Task: find the biaxial strain in the (0001) plane that gives Bi3Sb (R3m) a volume per atom of 33.74 Å³, within 0.02 Å³. The answer comes from PBEsol calculations done in VASP 6.6.1. The available settings are 0, +0.5, +1 and +1.5 %, and no others can be run.

Starting at 0 %, the calculation gives 33.34 Å³. So far the result is too low. It is known that stretching a crystal usually gives it more volume. This points to +0.5 % as the next setting, which gives 33.49 Å³. Drawing a straight line through the last two results puts the target near +1.33 %. The next run is at +1.5 %, the nearest setting available, and gives 33.75 Å³. That lies within the tolerance around the target of 33.74 Å³. The search stops here.